For SrAl2PbO6 (P4/mmm), we want a mean nearest-neighbour distance of 1.9766 Å (within 0.0030 Å) and ask which pressure gives it. Calculations with PBEsol in VASP 6.6.1 were used to find out. The calculations could be done at 0, 4, 8, 12 and 16 GPa only.

At 0 GPa, the result is 2.0364 Å. So far the value is too high. We know that pressure usually brings the atoms closer together, so the next step was 8 GPa, which gave 2.0053 Å. Following a straight line through the two latest points, the target should be at roughly 15.4 GPa. At 16 GPa, the closest setting available, we get 1.9781 Å. That is within the tolerance, so the search stops here.

Here are all of the runs from this section, listed in the order they were carried out.

| pressure (GPa) | mean nearest-neighbour distance (Å) |
|---|---|
| 0 | 2.0364 |
| 8 | 2.0053 |
| 16 | 1.9781 |